# Picking a crystal with a given band gap from crystals that contain aluminium

This search goes through 12 crystals that contain aluminium to find one with a band gap of 1.3 eV, within 0.1 eV. The band gap is calculated for one candidate at a time, using vdW-DF-C09 in SIESTA. The crystal structures had been relaxed with PBE before these calculations. Here are the candidates with their known mean atomic mass:

```json
[
  {"candidate": "Al2In2Sb3P", "structure": "Pmm2", "mean atomic mass (u)": 84.98},
  {"candidate": "Al2CoCu", "structure": "Pmc2_1", "mean atomic mass (u)": 44.11},
  {"candidate": "AlAgPtIr", "structure": "P4mm", "mean atomic mass (u)": 130.54},
  {"candidate": "AlInO3", "structure": "R3m", "mean atomic mass (u)": 37.96},
  {"candidate": "LaYAl2O6", "structure": "R32", "mean atomic mass (u)": 37.78},
  {"candidate": "AlGaInAs3", "structure": "P3m1", "mean atomic mass (u)": 72.72},
  {"candidate": "Al2In2Sb3N", "structure": "Pmm2", "mean atomic mass (u)": 82.86},
  {"candidate": "LaAl2BO6", "structure": "R32", "mean atomic mass (u)": 29.97},
  {"candidate": "Al5GaSb4AsP", "structure": "Pm", "mean atomic mass (u)": 66.46},
  {"candidate": "Al5GaAs5P", "structure": "Pm", "mean atomic mass (u)": 50.85},
  {"candidate": "ScAlBN3", "structure": "P3m1", "mean atomic mass (u)": 20.79},
  {"candidate": "Al2Ga3As5", "structure": "R3m", "mean atomic mass (u)": 63.77}
]
```

Earlier results for crystals that contain aluminium show that those with a higher mean atomic mass mostly have a smaller band gap. We use that to pick the next candidate.

We start with Al2Ga3As5, which gives 0.6 eV.

To bring the value up, we choose a crystal with a lower mean atomic mass, namely Al5GaAs5P (50.85 u). The result is 1.4 eV.

The result falls inside the tolerance, so this crystal is the one we were after.